The aim was to find which of 11 crystals that contain aluminium had an elastic constant C33 of 110 GPa, within 10 GPa. The elastic constant C33 was calculated for one candidate at a time with MACE-MPA-0 in MACE.

The candidates, with their formation energy from earlier calculations, were as follows.

| candidate | formation energy (eV/atom) |
|---|---|
| AlGaIn2Cd2O8 (R3m) | -1.843 |
| Sc2TiAlO6 (R32) | -3.159 |
| Hf4Al3C6 (P6_3/mmc) | -0.705 |
| TiAl2Co (R3m) | -0.154 |
| Al2SbAs (R3m) | -0.292 |
| LaScAl2O6 (P4/mmm) | -3.226 |
| Al4GaSb5 (R3m) | -0.168 |
| Ti2Al3Co (P4mm) | -0.328 |
| TaAlN2 (P-3m1) | -0.958 |
| AlInSbN (R3m) | -0.067 |
| AlInCoRu (P4mm) | -0.211 |

Earlier results for crystals that contain aluminium showed that those with a higher formation energy mostly had a lower elastic constant C33. This guided the choice of candidates.

For AlInCoRu, the first candidate, the elastic constant C33 came out as 202 GPa. Since the value exceeded the target, AlInSbN, with its higher formation energy of -0.067 eV/atom, was taken next, giving 110 GPa. This was the crystal that was sought, and the search stopped after two runs.